Which of 14 crystals of space group Pmm2 that contain arsenic has a Young's modulus of 74.62 GPa, within 0.90 GPa? We calculate the Young's modulus with GFN1-xTB in tblite, one candidate at a time. The table below lists the volume per atom of every candidate, taken from earlier calculations.

```
candidate   volume per atom (Å³)
Ga4SbAs3                  25.282
Al2In2AsP3                23.709
B4SbAsP2                  13.292
Al4As3P                   21.538
Al8AsP7                   21.449
Al3Ga3AsP5                22.028
Al5GaAs3P3                21.662
Al5GaAs5P                 21.911
Al3Ga3As5N                20.702
Al5InAs4P2                22.234
Al3AsP2                   21.434
Al5BAs6                   20.055
GaAl3As4                  22.235
Al3In3AsP5                23.716
```

Earlier results for crystals of space group Pmm2 that contain arsenic show that those with a larger volume per atom mostly have a lower Young's modulus, and this guides the choice of the next candidate.

We begin with B4SbAsP2 and obtain 275.31 GPa.

A larger volume per atom should bring the value down, so we try Al2In2AsP3 (23.709 Å³) and find 65.54 GPa.

Since the value is too low, we choose GaAl3As4, with a smaller volume per atom of 22.235 Å³. The calculation gives 74.06 GPa.

That matches the target of 74.62 GPa, and the search stops after three runs.